Using AM05 in SIESTA, I searched 13 crystals that contain titanium for a density of 5.19 g/cm³, within 0.20 g/cm³, one calculation at a time.

The table gives the mean atomic mass of each candidate, which I knew beforehand:

| candidate | structure | mean atomic mass (u) |
|---|---|---|
| Ti2N2O | Cmc2_1 | 28 |
| Ti2FeRuO6 | R3 | 35 |
| Ti2GeSnO8 | Pmmm | 35 |
| Ba2ZrTiO6 | P4mm | 51 |
| KLaZrTiO6 | I-4 | 41 |
| TiNb2CoCu6 | P4mm | 67 |
| MgTi2O5 | Pmmn | 25 |
| TiAl3 | I4/mmm | 32 |
| MgTi2O5 | Cmcm | 25 |
| Hf3TiN4 | Pmmm | 80 |
| TiRuSb | half-Heusler | 90 |
| TiVWN3 | Imm2 | 54 |
| TiSnO4 | I-4m2 | 38 |

Earlier results offer a useful hint for crystals that contain titanium. Those with a higher mean atomic mass mostly also have a higher density, so I chose with that in mind.

The search opens with Ba2ZrTiO6, whose density turns out to be 6.12 g/cm³. That is too high, so next comes a crystal with a lower mean atomic mass: KLaZrTiO6, with 41 u. It gives 5.39 g/cm³. That meets the target of 5.19 g/cm³, so this crystal is the one.